The biaxial strain in the (10-10) plane at which the mean nearest-neighbour distance of BiFeO3 (R3c) reaches 2.0507 Å, within 0.0007 Å, is sought here by calculations with PBE in VASP. The settings considered here are restricted to -3, -2, -1 and 0 %.

A first calculation at 0 % gives 2.0601 Å. It is known that stretching a crystal usually moves its atoms apart. With the current value too high, the calculation was therefore repeated at -2 %, which yielded 2.0506 Å. The target is thus reached within the tolerance, and the search was completed after two runs.